Which of 11 crystals of space group P3m1 has an effective hole mass of 1.38 mₑ, within 0.05 mₑ? We calculate the effective hole mass one candidate at a time with PBEsol in CP2K. Earlier calculations give the band gap of each candidate. They are listed below.

| candidate | band gap (eV) |
|---|---|
| Si5SnC6 | 0.79 |
| MnCdTe2 | 0.48 |
| LaScO3 | 3.51 |
| AuSbO2 | 1.13 |
| Al2BAs2P | 0.52 |
| ZrSi5C6 | 0.87 |
| BaSr2Ti3O9 | 2.00 |
| ZrSiC2 | 0.82 |
| YScGaN3 | 0.73 |
| HfCdN2 | 1.17 |
| Al6SbAs3P2 | 0.31 |

We use a trend from earlier results for crystals of space group P3m1: where the band gap is larger, the effective hole mass is mostly larger. For YScGaN3, the first candidate, the effective hole mass is 0.61 mₑ. The value is below the target. We move to a larger band gap and try BaSr2Ti3O9 (2.00 eV), which gives 1.13 mₑ. Since the result is too low, the next candidate has a larger band gap: LaScO3, at 3.51 eV, giving 1.85 mₑ. Summary: no hit. Expected band gap: between 2.00 eV and 3.51 eV, based on the results and the search rule. Untried candidates in that range: none. Closest result: BaSr2Ti3O9, with 1.13 mₑ.